Choosing the pressure for a wanted density of states near the Fermi level of Co3Ru3WMo (P-6m2)

Aim: find the pressure at which Co3Ru3WMo (P-6m2) has a density of states near the Fermi level of 0.738 states/eV per atom, within 0.004 states/eV per atom, using PBE in SIESTA. The only available settings are 0, 5, 10 and 20 GPa.

A first run at 0 GPa yields 0.822 states/eV per atom. Because the first run already sits at the end of the available range and its result is too high, the search continues on the one remaining side with 10 GPa, which yields 0.775 states/eV per atom.

A straight line through the two latest runs hits the target at about 17.9 GPa. At 20 GPa, the nearest available setting, the result is 0.736 states/eV per atom. With this result inside the tolerance, the search is complete.